# Dependence of the maximum atomic spin moment of FeNi3 (Cu3Au type) on biaxial strain in the (001) plane

Aim: to find the biaxial strain in the (001) plane at which the maximum atomic spin moment of FeNi3 (Cu3Au type) reaches 3.139 μB, within 0.004 μB. Method: r2SCAN calculations in the unnamed plane-wave code. The protocol allows calculations at -4.5, -3, -1.5 and 0 % and at no intermediate or further settings.

First setting: 0 %. Result: 3.186 μB. The first run used an end setting of the range and its result was too high, so only settings on one side remain. The next is -3 %, which gives 3.137 μB. The result agrees with the target of 3.139 μB to within the tolerance, so the search is complete after two runs.